The aim is to find, among 8 crystals that contain zirconium, one with a melting point of 1502.71 K, within a tolerance of 40.00 K. The calculations use r2SCAN in VASP 6.6.1 and are done one candidate at a time. Melting was simulated with a machine-learned potential, and the result corrected to r2SCAN.

For each candidate, the formation energy from earlier calculations is as follows.

| candidate | structure | formation energy (eV/atom) |
|---|---|---|
| ZrAl | Cmcm | −0.53 |
| ZrZn2 | cubic Laves | −0.32 |
| ZrRu | CsCl type | −0.74 |
| ZrGa3 | I4/mmm | −0.52 |
| ZrSi | Cmcm | −0.98 |
| Zr2Ni | I4/mcm | −0.32 |
| ZrPt | Cmcm | −1.22 |
| ZrNi | Cmcm | −0.47 |

In earlier results for crystals that contain zirconium, the melting point was mostly lower when the formation energy was higher. The next candidate is chosen with this in mind.

For the first candidate, ZrSi, the melting point comes out as 2506.96 K. The result lies above the target, so the search moves to a higher formation energy. ZrZn2, at −0.32 eV/atom, gives 1374.96 K. The value lies below the target. The next candidate, ZrNi, has a lower formation energy of −0.47 eV/atom and yields 1528.70 K. So this is the crystal that was looked for, and no further candidates need to be checked.